Finding the strain along [110] under uniaxial stress at which Fe3NiN (Pm-3m) attains a chosen uniaxial stress

This section concerns the strain along [110] under uniaxial stress needed for the uniaxial stress of Fe3NiN (Pm-3m) to reach 2.91 GPa, within a tolerance of 0.30 GPa. I ran PBEsol calculations in GPAW at successive settings. Calculations can be carried out only at the following settings: -1.5, -0.75, +0.75 and +1.5 %.

I started the search at +0.75 %, which gave 1.54 GPa. The value obtained so far was too low. Since more stretching needs more tensile stress, I chose +1.5 % as the next setting, which gave 3.07 GPa. This lies within the tolerance around the target of 2.91 GPa, so I ended the search after two runs.